Using PBE in VASP, we search for the biaxial strain in the (0001) plane that gives TiSiC2 (P3m1) a density of 3.390 g/cm³, within a tolerance of 0.009 g/cm³. Keep in mind that the runs are limited to 0, +1.2, +2.4 and +3.6 %.

At 0 %, the first result is 3.509 g/cm³.

We are too high at the moment. Recall that stretching a crystal usually lowers its density. Following that, we try +2.4 % next, which gives 3.392 g/cm³.

That is within the tolerance, so the search ends here after two runs.